Goal: the strain along [111] under uniaxial stress where HfSiO4 (F-43m)'s mean nearest-neighbour distance comes to 1.674 Å, within 0.001 Å. Calculations are done with PBEsol in VASP. The available settings are -3.6, -2.4, -1.2 and 0 %, and no others.

The first run is at 0 %. It gives 1.677 Å.
The value so far is too high. We know that stretching a crystal usually moves its atoms apart. So the next setting is -2.4 %. It gives 1.671 Å.
A straight line through the last two runs reaches the target at about -1.2 %. The nearest available setting is -1.2 %. It gives 1.674 Å.
This is within the tolerance of the target value. We stop here after three runs.